**Search over pressure for a wanted band gap of ZnGa4CdO8 (F-43m)**

Calculations with LDA in GPAW were used to find the pressure at which ZnGa4CdO8 (F-43m) has a band gap of 2.258 eV, within 0.030 eV. The crystal structures had been relaxed with PBEsol before these calculations were made. Only 0, 5, 10 and 20 GPa are available as settings for these runs.

A value of 1.976 eV was obtained from the first run, at 0 GPa.

Since the first run already used an extreme setting and its value came out too low, the search could only continue in one direction. The next run was made at 10 GPa, which gave 2.274 eV. The target of 2.258 eV is met within the tolerance, so no further runs were needed.